For Pt4B (R-3m), the thickness of a film with (0001) faces is sought at which the work function equals 5.434 eV to within 0.005 eV. The work function is calculated with r2SCAN using VASP. It should be recorded that runs were possible at 5.3, 10.5, 15.8 and 21 Å and at no other settings.

A first calculation was made at 21 Å. It gave 5.541 eV. Because the first run was made at the extreme setting and its result was too high, the search can proceed in one direction only. The run at 15.8 Å followed and gave 5.500 eV. Since the last step did not go far enough, 5.3 Å was tried next. The result was 5.434 eV. The target is thus met within the tolerance, and the search concludes.